Exercise: find the biaxial strain in its plane for which the mean nearest-neighbour distance of MoS2 (single layer) equals 2.448 Å to within 0.002 Å. We use REBO, as implemented in LAMMPS. The allowed settings are 0, +1.2, +2.4 and +3.6 %, and no others.

At 0 %, the calculation gives 2.444 Å. We have a value that is too low. It is known that stretching a crystal usually moves its atoms apart. That points the search toward +2.4 %. With +2.4 % we obtain 2.465 Å. The results at 0 % and +2.4 % bracket the target. The next run is at +1.2 %, between the two. This gives 2.454 Å. No available setting meets the tolerance. The target 2.448 Å falls between the results for 0 % and +1.2 %, which are neighbours. We report 0 % as the closest, giving 2.444 Å. Linear interpolation puts the target near +0.5 %.